Looking for the biaxial strain in the (0001) plane that puts the mean nearest-neighbour distance of MoSe2 (R3m) at 2.5144 Å to within 0.0005 Å, using LDA calculations in CP2K. The available settings are limited to -0.5, 0, +0.5 and +1 %, and the answer must be sought among these.

We started at +1 % and got 2.5174 Å. The value so far is too high. Since stretching a crystal usually moves its atoms apart, the next run uses +0.5 %, which gives 2.5141 Å. That matches 2.5144 Å within the tolerance. Search finished.